# Adjusting the thickness of a film with (110) faces to reach a set electron affinity in InAs (zinc blende)

The aim was to find the thickness of a film with (110) faces for which InAs (zinc blende) has an electron affinity of 4.33 eV, to a tolerance of 0.04 eV. Calculations were carried out with PBEsol in VASP 6.6.1. Runs are available at 4.3, 8.6, 12.9 and 17.2 Å and at no other settings.

The search started at 4.3 Å, where the value obtained was 3.60 eV.

The result at the limiting setting was too low, which left a single direction open for the search. The value obtained with 8.6 Å was 4.08 eV.

The last step moved in the right direction but not far enough, so the next calculation was made further on, at 17.2 Å. It gave 4.46 eV.

As the target lies between the values at 8.6 Å and 17.2 Å, a calculation at 12.9 Å followed. This gave 4.32 eV.

The result is within the tolerance, and no further runs were needed. In total the search took four runs.